At which biaxial strain in the (0001) plane does the volume per atom of CdGe2I6 (P-3m1) come to 37.8 Å³, within 0.1 Å³? This was determined from rev-vdW-DF2 calculations in CP2K. Within this study, runs can be made at 0, +1, +2 and +3 % and at no other setting.

We started at 0 %, which gives 37.3 Å³.

At this stage the result was too low. It is known that stretching a crystal usually gives it more volume, so +2 % was chosen next, giving 38.3 Å³.

Linear estimation from the last two results places the target near +1.0 %, so we ran +1 %, which yields 37.8 Å³.

Since this result is within the tolerance, no further runs were needed. In total, the search took three runs.